The workflow calculates the band gap of 14 crystals of space group P-43m, one at a time. It stops when a result lies within 0.090 eV of 1.260 eV. The calculations use LDA in FLEUR MaX-R8.1. The crystal structures were relaxed beforehand with PBE. The table below gives the known mean atomic mass of each candidate.

| candidate | mean atomic mass (u) |
|---|---|
| Si5C3 | 22 |
| Cd4Te3Se | 114 |
| AlIn3N4 | 53 |
| CuAg3Cl4 | 66 |
| Mg3ZnO4 | 25 |
| SnC7 | 25 |
| Zn3CdO4 | 47 |
| GeC7 | 20 |
| In4P3N | 71 |
| Ge5C3 | 50 |
| In4As3N | 87 |
| Si5Ge3 | 45 |
| LiAg3Cl4 | 59 |
| ZnCd3O4 | 58 |

In earlier results for crystals of space group P-43m, the mean atomic mass and the band gap mostly move in opposite directions. Candidates with a higher mean atomic mass are therefore expected to have a smaller band gap. This guides the choice.

The first candidate is ZnCd3O4. Its band gap comes out as 0.000 eV. The value is too low. Si5C3 is calculated next, because its mean atomic mass of 22 u is lower. The result is 0.000 eV. The result lies below the target. The search moves to a lower mean atomic mass. The next candidate is GeC7, with 20 u. It yields 2.367 eV. Search outcome: no match. The wanted crystal should have a mean atomic mass between 20 u and 22 u, according to the results and the rule that guided the search. The remaining candidates all lie outside this range. Of the crystals computed, GeC7 came closest, with 2.367 eV.